We had 13 crystals of four elements and wanted one with a minimum direct gap of 0.922 eV, give or take 0.100 eV. Each candidate took its own PBE calculation in CP2K, one after the other. The structures we used had already been relaxed with rev-vdW-DF2, a different method from the one used here.

The table below gave the mean atomic mass of each candidate, known before the search started.

```
candidate	mean atomic mass (u)
YGe2SbTe5 (P3m1)	110
CdMoTeO6 (P-42_1m)	48
BaSnCO (P3m1)	71
ZrSn2Pb3O9 (P4mm)	73
HfPtSe2S2 (P-3m1)	99
WMo3Te4Se4 (Pm)	108
ZnCdGe2O4 (Cm)	48
WSiGe2O8 (P3)	40
Al2B2AsN3 (Pmm2)	24
InPb2PO6 (Pmm2)	66
Ba2TaBiO6 (Pmm2)	76
NbPb2SbO6 (Pmm2)	73
Ge4SnTe4S (R3m)	95
```

We relied on a trend from earlier results for crystals of four elements: a higher mean atomic mass mostly came with a smaller minimum direct gap.

First up was Al2B2AsN3. Its minimum direct gap was 1.411 eV. With the result above the target, we chose WSiGe2O8, which had a higher mean atomic mass at 40 u, and got 3.165 eV. WSiGe2O8 broke the rule of thumb and moved away from the target, so more than mean atomic mass was at play. The search went on. With the result above the target, we chose WMo3Te4Se4, which had a higher mean atomic mass at 108 u, and got 0.913 eV. So this was the crystal we had been looking for.